**YSc3O6 (R3): adjusting share of Sc replaced by Lu to reach a chosen band gap**

Task for YSc3O6 (R3): tune the share of Sc replaced by Lu until the band gap hits 3.760 eV, within 0.030 eV. All runs use PBEsol in GPAW. The only settings we can calculate are 0, 33.3, 66.7 and 100 %.

First run at 33.3 %: 4.131 eV. Above target, direction unknown. Second run at 100 %: 3.746 eV. This is within the tolerance, so the search stops here.